Target: an electron affinity of 2.236 eV within 0.090 eV, among 9 films that contain carbon. Each candidate is calculated in turn with r2SCAN in the unnamed plane-wave code.

Values of band gap for the candidates, taken from earlier calculations:

| candidate | crystal structure | film | band gap (eV) |
|---|---|---|---|
| Ga2CO(11-20) | R3m | 9.9 Å | 0.2 |
| SiC2(11-20) | P3m1 | 8.8 Å | 0.1 |
| Ge2SnC3(010) | Imm2 | 10.0 Å, H-capped | 2.2 |
| Si2GeSnC2(100) | I-4m2 | 3.5 Å | 0.5 |
| SrB2C2(100) | I4/mcm | 10.8 Å | 1.4 |
| Al4C3(11-20) | R-3m | 5.0 Å | 0.5 |
| K4HfCS6(010) | Imm2 | 5.7 Å | 2.2 |
| CO2(100) | P4_12_12 | 4.0 Å | 5.4 |
| SnGeSiC(11-20) | R3m | 7.5 Å | 0.3 |

For films that contain carbon, earlier results link a larger band gap mostly to a smaller electron affinity. The search uses this to choose candidates. For SiC2(11-20), the first candidate, the electron affinity is 4.848 eV. To bring the value down, Ge2SnC3(010) with a larger band gap (2.2 eV) is calculated next: 2.201 eV. This crystal meets the target 2.236 eV within the tolerance and ends the search after two runs.